The goal is a surface energy of 2.40 J/m², with a tolerance of 0.09 J/m², among 10 films with (11-20) faces. We work through them one by one with PBEsol calculations in Quantum ESPRESSO. The table below lists the mean nearest-neighbour distance for every candidate, taken from earlier calculations.

| candidate | crystal structure | film | mean nearest-neighbour distance (Å) |
|---|---|---|---|
| MoB2(11-20) | P6/mmm | 7.5 Å | 1.93 |
| Hg2AsI(11-20) | R3m | 6.8 Å | 2.59 |
| GePb4Te4Se(11-20) | R3m | 4.4 Å | 2.88 |
| NiS(11-20) | R3m | 4.7 Å | 2.19 |
| TiB2(11-20) | P6/mmm | 6.0 Å | 1.91 |
| LaCu2(11-20) | P6/mmm | 8.6 Å | 2.62 |
| KCrS2(11-20) | R-3m | 5.4 Å | 2.47 |
| TiO(11-20) | WC type | 4.2 Å | 2.03 |
| HfAs(11-20) | P6_3/mmc | 5.6 Å | 2.56 |
| Ti(11-20) | P6/mmm | 11.3 Å | 2.63 |

The choice is guided by earlier results for films with (11-20) faces, in which a larger mean nearest-neighbour distance mostly came with a lower surface energy.

First we calculate LaCu2(11-20). The result is 1.30 J/m².

Since that's too low, we look for a smaller mean nearest-neighbour distance. For KCrS2(11-20) the mean nearest-neighbour distance is 2.47 Å, and the result is 0.60 J/m².

Against what the rule of thumb suggests, KCrS2(11-20) takes us further from the target, which shows the mean nearest-neighbour distance isn't the whole story. We're under the target, so the next candidate should have a smaller mean nearest-neighbour distance. TiO(11-20) has 2.03 Å, and it comes out at 2.41 J/m².

Since the result is within the tolerance of the target value, this is the crystal we wanted.